**Search for a target Young's modulus among crystals that contain zirconium**

The aim is a crystal among 12 crystals that contain zirconium whose Young's modulus is 70.12 GPa, within 10.00 GPa. The Young's modulus is obtained with PET-OMAD-S in UPET for one candidate after another.

Earlier calculations provide the volume per atom of all candidates. They are listed here.

| candidate | volume per atom (Å³) |
|---|---|
| Zr3Si3N8 (P31c) | 13.46 |
| ZrTi2N3 (Immm) | 10.18 |
| ZrAg (P4/nmm) | 19.36 |
| Lu3ZrP4 (Pm-3m) | 19.42 |
| ZrNbN2 (Pmm2) | 11.32 |
| ZrS (WC type) | 17.26 |
| Zr5SiN8 (F-43m) | 12.52 |
| Zr2Fe (I4/mcm) | 17.94 |
| ZrWSi3Ge (Amm2) | 15.03 |
| Zr3TiC4 (Pm-3m) | 12.09 |
| ZrB (rock salt) | 14.39 |
| Zr2Hf5C7 (C2/m) | 12.38 |

Earlier data on crystals that contain zirconium show that the Young's modulus is mostly lower where the volume per atom is larger. This holds for crystals that contain zirconium and directs the search.

For Zr3Si3N8, the first candidate, the Young's modulus comes out as 104.31 GPa. The result exceeds the target. ZrB, whose volume per atom is larger at 14.39 Å³, follows and gives 203.18 GPa. With ZrB, the result moves the wrong way despite the rule of thumb, so the volume per atom does not explain everything. The search proceeds. Since the value is above the target, Zr2Fe is chosen for its larger volume per atom of 17.94 Å³. Its result is 69.98 GPa. This is the crystal that was looked for, and the search ends.